Using PW91 as run in FLEUR MaX-R8.1, calculations are performed for HfSn3Se8 (Pm-3m) at several values of the pressure until its density of states near the Fermi level lies within 0.004 states/eV per atom of 0.717 states/eV per atom. Before these calculations, the structures were relaxed with a different method, PBEsol. Only the settings 0, 2, 4 and 8 GPa are available for the runs.

As a starting point, a run at 0 GPa yields 0.740 states/eV per atom. With the first run at an extreme setting and its value too high, all remaining choices lay on one side. Of these, 4 GPa was taken next. Its result was 0.693 states/eV per atom. A linear estimate from the last two points puts the target at roughly 2.0 GPa. The next run is therefore made at 2 GPa, the nearest available setting, and gives 0.715 states/eV per atom. This result lies close enough to the target, so no further runs are needed.